**Screening of crystals that contain tin for a given maximum zone-centre phonon frequency without LO shift**

The goal is a crystal with a maximum zone-centre phonon frequency without LO shift of 182 cm⁻¹, within 20 cm⁻¹. The candidates are 16 crystals that contain tin. We compute them one after another with PBE in GPAW 26.7.0.

Previous calculations provide the bulk modulus for all candidates. The table below collects them.

```
candidate  structure  bulk modulus (GPa)
Rb2SnF6        P-3m1               21.24
GeSnS2            Cm               35.13
SiGe2Sn        P-4m2               57.93
Cs2SnBr6       Fm-3m                7.65
SnPbSe2         R-3m               46.42
CsKSnCl6       F-43m               10.09
GeSnS2           R3m               36.13
SiGeSn2         Pmm2               49.90
SrSn2PbO6      Fm-3m              146.52
MgSnN2         P-4m2              122.92
Cs2SnCl6       Fm-3m                8.79
Si3Ge2Sn        Imm2               67.56
CdCu2Sn        P-6m2               73.27
SnO2        P4_2/mnm              175.59
Si2Ge3Sn        Imm2               63.64
Si2SnC3         Imm2              181.37
```

The choice of candidates follows a trend in earlier results for crystals that contain tin. There, a higher bulk modulus mostly comes with a higher maximum zone-centre phonon frequency without LO shift.

We compute SrSn2PbO6 first and obtain 769 cm⁻¹.

This exceeds the target. The next candidate has a lower bulk modulus. We choose Cs2SnBr6, with 7.65 GPa, which yields 196 cm⁻¹.

This crystal is therefore the one sought, and the search ends.